For Sc (hcp), the uniaxial strain along z is to be found at which the shortest interatomic distance comes to 3.174 Å, with a tolerance of 0.004 Å. The runs are done with PBE in the unnamed plane-wave code. Only the settings -2.5, -2, 0, +1, +2 and +3 % can be used for the runs.

A starting run at 0 % yields 3.224 Å. It is known that stretching a crystal usually moves its atoms apart. With the current value too high, the search was therefore moved to −2 %, which gave 3.182 Å. Linear estimation from the last two runs points to about −2.38 %, so −2.5 % is used as the nearest setting. This yields 3.172 Å. With this, the target of 3.174 Å is met within the tolerance, and the search is ended.